Screening of crystals of four elements for band gap

Which of 10 crystals of four elements has a band gap of 3.60 eV, within 0.10 eV? The band gap is calculated for one candidate at a time with PBEsol in GPAW 26.7.0. The calculations use structures relaxed earlier with PBE.

The mean atomic mass of each candidate is already known:

| candidate | structure | mean atomic mass (u) |
|---|---|---|
| SrCaTi2O6 | P4mm | 32 |
| Mg2Zn2TeSe3 | Fmm2 | 68 |
| GaGeBiTe4 | I-4m2 | 123 |
| TaWCN | Cm | 98 |
| Sr2HfPbO6 | P4/mmm | 66 |
| TaNb2P2C | Cm | 73 |
| AlInBN3 | Cm | 32 |
| GaCuTeS | I2_12_12_1 | 73 |
| LaTa2AlO8 | P2 | 55 |
| Sr2ZrHfO6 | I4/m | 54 |

Candidates are selected according to a trend among crystals of four elements: earlier results show that a higher mean atomic mass mostly goes with a smaller band gap. The first candidate, Sr2ZrHfO6, gives a band gap of 3.74 eV. Too high, so the search turns to a higher mean atomic mass, choosing LaTa2AlO8 (55 u), which gives 3.53 eV. This crystal is therefore the one sought, and the search ends.